Target: a minimum direct gap of 3.3 eV, tolerance 0.1 eV, among 12 crystals that contain arsenic. The calculations use PBE+D2 in Quantum ESPRESSO and treat one candidate at a time.

Each candidate already has a calculated volume per atom. The values are these:

```
candidate,structure,volume per atom (Å³)
Al4As3P,P-43m,21.882
KSr2AsI2,P-6m2,38.170
BAs,zinc blende,13.605
LiMgAs,half-Heusler,19.174
As2O3,Fdd2,17.100
Al3SbAs2,P3m1,24.468
GaIn2AsP2,Imm2,23.916
KSr2AsCl2,P-6m2,31.866
Al2SbAs,R3m,25.468
AlAs,wurtzite,22.507
Al3As2P,P3m1,21.686
KSr2AsBr2,P-6m2,34.443
```

For crystals that contain arsenic, earlier results link a larger volume per atom to a smaller minimum direct gap in most cases. The search uses this to pick candidates.

For KSr2AsI2, the first candidate, the calculation gives 1.0 eV. The result stays under the target. The next candidate, Al4As3P, has a smaller volume per atom (21.882 Å³) and gives 1.3 eV. Since the value is too low, we choose BAs, whose volume per atom is smaller at 13.605 Å³. Its result is 3.3 eV. That is within the tolerance, so this crystal is the one sought. The search stops here.